# Finding the uniaxial strain along z that gives GaN (wurtzite) a target shortest interatomic distance

The target here is a shortest interatomic distance of 1.930 Å for GaN (wurtzite), accepted within 0.001 Å. Runs at different values of the uniaxial strain along z are calculated with LDA in the unnamed plane-wave code until one meets it. Calculations are possible at 0, +0.6, +1.2, +1.8, +2.4 and +3 %. Settings in between these values are not covered.

The first run, at +3 %, gives 1.941 Å.

Because stretching a crystal usually moves its atoms apart, and the value so far is too high, the workflow moves to +2.4 %. This run gives 1.938 Å.

The last two results define a straight line that reaches the target at about +0.80 %. Since the closest setting available is +0.6 %, the next run uses it and gives 1.930 Å.

The search is complete after three runs, because this value is within the tolerance.

The runs discussed so far appear below, listed in the order in which they were made.

| strain (%) | shortest distance (Å) |
|---|---|
| 3 | 1.941 |
| 2.4 | 1.938 |
| 0.6 | 1.930 |